Using share of Al replaced by Ga to steer ScAl2 (cubic Laves) toward a chosen density of states near the Fermi level

Target: a density of states near the Fermi level of 0.469 states/eV per atom for ScAl2 (cubic Laves), with a tolerance of 0.004 states/eV per atom. The setting to vary is the share of Al replaced by Ga, and the calculations use LDA in VASP. All structures used here come from a prior relaxation with PBEsol. Only the settings 0, 25, 50, 75 and 100 % are available, so the search is limited to these values.

The search opens with a run at 0 %, which gives 0.554 states/eV per atom. The value from the first run, made at the extreme setting, is too high. With only one direction left, we take 25 % next. The result is 0.536 states/eV per atom. Right direction, but still short. Going on to 50 % gives 0.515 states/eV per atom.

The last step went the right way but not far enough, so we go further, to 75 %. It gives 0.493 states/eV per atom. This moved in the right direction, though not far enough. The next run is further on, at 100 %, and gives 0.468 states/eV per atom. This meets the target of 0.469 states/eV per atom within the tolerance. The search is complete. Interpolation between the runs puts the exact value of 0.469 states/eV per atom at roughly 99.0 %.